Biaxial strain in the (10-10) plane and the minimum direct gap of Si3N4 (P6_3/m)

Goal: find the biaxial strain in the (10-10) plane at which the minimum direct gap of Si3N4 (P6_3/m) reaches 4.20 eV, within 0.01 eV. Calculations with PBEsol in VASP are used to answer this. Only -0.5, 0, +0.5 and +1 % are available as settings for the runs.

A first run is made at 0 % and gives 4.35 eV. That is too high, and one run does not show which way to move, so a second run goes at -0.5 %. It gives 4.41 eV. From the last two runs, a linear estimate gives roughly +1.25 %. The closest setting that can be run is +1 %, and it yields 4.21 eV. That is within tolerance, so the search stops here.